Finding the biaxial strain in the (11-20) plane that gives Zn3Cd2Te2S3 (R3m) a chosen mean nearest-neighbour distance

The aim was to find the biaxial strain in the (11-20) plane that brings the mean nearest-neighbour distance of Zn3Cd2Te2S3 (R3m) to 2.439 Å, within 0.001 Å. I calculated it with PBEsol in VASP 6.6.1. Only the settings -1, -0.5, 0, +0.5 and +1 % are open to calculation here.

My first run was at 0 %, and the result is 2.436 Å.

So far the value is too low. Since stretching a crystal usually moves its atoms apart, I moved to +0.5 %, which gives 2.439 Å. That result lies close enough to the target of 2.439 Å, and the search stops after two runs.